The aim was to find the strain along [11-20] under uniaxial stress for which the transverse strain of ZnHgS2 (P3m1) equals -0.512 % to within 0.100 %. To this end, Stillinger-Weber calculations were run with LAMMPS. No runs can be carried out except at -3, -1.5, +1.5 and +3 %.

The search was started at -1.5 %. The result was 0.511 %.

A value that is too high has been obtained up to this point. Since a crystal that is stretched in one direction usually shrinks across it, the setting +3 % is selected next, and the result is -1.005 %.

Drawing a straight line through the last two points yields about +1.5 % for the target. The next run was therefore performed at +1.5 %, giving -0.510 %.

The target of -0.512 % is thus met within the tolerance, and the search is ended after three runs.